### Which of the films with (110) faces has the wanted electron affinity

We look among 8 films with (110) faces for one with an electron affinity of 4.58 eV, within 0.08 eV. The electron affinity is calculated with HSEsol in VASP, one candidate after another. The geometries entering these calculations come from an earlier relaxation with PBE.

For each candidate, the band gap is already known from earlier calculations, and we list it below.

```
candidate    crystal structure                     film  band gap (eV)
InN(110)           zinc blende                    8.9 Å           1.08
CsTlI2(110)                  –  11 Å, Tl at the surface           3.57
LiAgF2(110)             Pmn2_1                    8.5 Å           3.20
Ge2N2O(110)                  –    9 Å, N at the surface           2.93
AlP(110)           zinc blende                    9.7 Å           1.67
BaCl2(110)            fluorite                   15.5 Å           5.96
InAs(110)          zinc blende                    4.4 Å           2.16
SiGe(110)          zinc blende          9.9 Å, H-capped           1.68
```

To guide the choice, we rely on earlier results for films with (110) faces: in these, a larger band gap is mostly found together with a smaller electron affinity.

We begin with SiGe(110), whose electron affinity comes out at 3.30 eV. We are below the target, so a crystal with a smaller band gap comes next. For InN(110), with 1.08 eV, the value is 4.88 eV. If the value changed linearly with the band gap, the target would lie at about 1.19 eV. Of the candidates still open, AlP(110) (1.67 eV) is the closest, and it gives 4.57 eV. This crystal therefore meets the target of 4.58 eV within the tolerance, and the search ends after three runs.